**Matching a target band gap within a set of films that contain nitrogen**

Among 11 films that contain nitrogen, the goal is a band gap of 2.3 eV, within 0.1 eV. Candidates are calculated individually with r2SCAN using VASP. Here is the mean nearest-neighbour distance for each candidate, taken from earlier calculations:

```
candidate       crystal structure    film  mean nearest-neighbour distance (Å)
MgGeN2(11-20)                 R3m   8.0 Å                                1.853
Zr3N2(0001)                  R-3c  10.4 Å                                2.179
ZrTi2N3(100)                 C2/m  13.0 Å                                2.104
ZrHfN2(11-20)               P-6m2   9.4 Å                                2.170
Sc3AlN4(11-20)               R-3m   4.7 Å                                2.062
Al2AsN(010)                    Cm   3.6 Å                                1.945
GaInAsN(11-20)                R3m   7.2 Å                                2.145
CuPN2(110)                  I-42d   7.7 Å                                1.707
HfGeN2O(010)                   Cc  12.3 Å                                1.816
SrZn2N2(11-20)              P-3m1   7.1 Å                                2.136
HfTiCN(110)                P4/mmm   6.6 Å                                2.162
```

Earlier results for films that contain nitrogen suggest that a larger mean nearest-neighbour distance usually goes with a smaller band gap, and we use that to guide the choice.

Starting with ZrTi2N3(100), the calculated band gap is 0.0 eV. That falls short, so the next candidate is HfGeN2O(010), with a smaller mean nearest-neighbour distance of 1.816 Å. Its result is 2.3 eV. This crystal matches the target within tolerance, which ends the search.